Adjustment of pressure to reach a specified lattice parameter a for CdO (CsCl type)

A target lattice parameter a of 2.8258 Å for CdO (CsCl type), within 0.0030 Å, is approached by varying the pressure, with each run computed using vdW-DF-cx in Quantum ESPRESSO 7.5. Only the settings 0, 3, 6 and 12 GPa were accessible to the calculations.

The first run, at 0 GPa, gives 2.8891 Å.

The value obtained so far was too high. Since pressure usually shortens the lattice parameters, the search was moved to 3 GPa, where 2.8710 Å was obtained.

A linear estimate from the last two runs places the target near 10.5 GPa, so the closest available setting, 12 GPa, is used next and yields 2.8253 Å.

The result falls within the tolerance, and the search was terminated at this point.